Search over the number of layers for a target ionisation energy of MoS2 (P6_3/mmc)

The aim is an ionisation energy of 5.72 eV for MoS2 (P6_3/mmc), within 0.03 eV. The number of layers required is searched for with LDA in SIESTA. Prior to these calculations, the structures had been relaxed with rVV10. No settings other than 1, 2, 3 and 4 layers were considered in the runs.

The search is started at 1 layer, which gives 6.18 eV. The first run was made at the extreme setting and gave a value that is too high, so only settings on one side remain. The next run, at 2 layers, gives 5.74 eV. The target is thus met within the tolerance after two runs.